This section identifies which of 9 crystals that contain gallium has a minimum direct gap of 1.902 eV, within 0.100 eV. We calculated candidates one by one with GLLB-SC in GPAW 26.7.0. Structural relaxation had been done with r2SCAN before these calculations. The table lists the mean atomic mass of each candidate, which was already known.

```
candidate         mean atomic mass (u)
Sc2GaN3 (I4/mmm)                 33.61
GaInO3 (R3c)                     46.51
Al2GaSb3 (I-4m2)                 81.49
Al2GaInN4 (Cm)                   36.82
Ga2Se3 (Cc)                      75.27
GaAlAs2 (Cm)                     61.64
AlGaInAs3 (P3m1)                 72.72
Ga2AsP (Cm)                      61.34
AlGa3Sb4 (P-43m)                 90.40
```

We guided the choice by a trend seen in earlier results for crystals that contain gallium. Those with a higher mean atomic mass mostly show a smaller minimum direct gap.

1. For GaAlAs2, the first candidate, the minimum direct gap is 1.606 eV.
2. To raise the result, we chose Ga2AsP, whose mean atomic mass is lower (61.34 u). This gives 1.873 eV.

This crystal meets the target of 1.902 eV, and the search ends.